**CdS (zinc blende): reaching a target volume per atom by varying the strain along [111] under uniaxial stress**

The volume per atom of CdS (zinc blende) depends on the strain along [111] under uniaxial stress. Which strain along [111] under uniaxial stress gives 24.852 Å³, within 0.010 Å³? PBEsol calculations in Quantum ESPRESSO 7.5 are used to find out. Runs are available only at -1.5, -0.75, 0, +0.75 and +1.5 %.

Starting at -1.5 % gives 24.683 Å³.
The value is too low, and stretching a crystal usually gives it more volume. So 0 % comes next. It gives 24.823 Å³.
That step was too small. The next run goes further, to +0.75 %. It gives 24.893 Å³.
The search ends without a match. 0 % and +0.75 % are neighbours, and 24.852 Å³ falls between their results. Neither is close enough. Closest: 0 % at 24.823 Å³. Linear interpolation puts the target near +0.31 %.